We want the mean nearest-neighbour distance of Ti2N (rutile) at 2.044 Å, within 0.002 Å. Calculations with r2SCAN-L in VASP tell us which biaxial strain in the (110) plane achieves this. Runs are available at -3, -2, -1 and 0 % and at no other setting, so the answer must be one of these.

Our first setting is 0 %. It gives 2.073 Å. The last value is too high, and stretching a crystal usually moves its atoms apart. So we step to -2 %, where the calculation returns 2.045 Å. The result matches 2.044 Å within the tolerance, which ends the search.